Which pressure brings the mean nearest-neighbour distance of SiGe3O8 (Immm) to 1.8222 Å, give or take 0.0006 Å? The calculations below, done with PBEsol in VASP, settle it. Keep in mind that calculations could only be done for 0, 1.5, 3, 4.5 and 6 GPa.

A first run at 0 GPa yields 1.8314 Å. So far the result is too high, and pressure usually brings the atoms closer together. That points to 1.5 GPa, and running it gave 1.8283 Å.

Linearly, the last two runs point to about 4.5 GPa. I used 4.5 GPa, the nearest setting, and got 1.8219 Å. That meets the target: 4.5 GPa gives 1.8219 Å, after three runs.

If you want to check the numbers, every run is in the table below, in the order of the steps above.

```
pressure (GPa)  mean nearest-neighbour distance (Å)
0                                            1.8314
1.5                                          1.8283
4.5                                          1.8219
```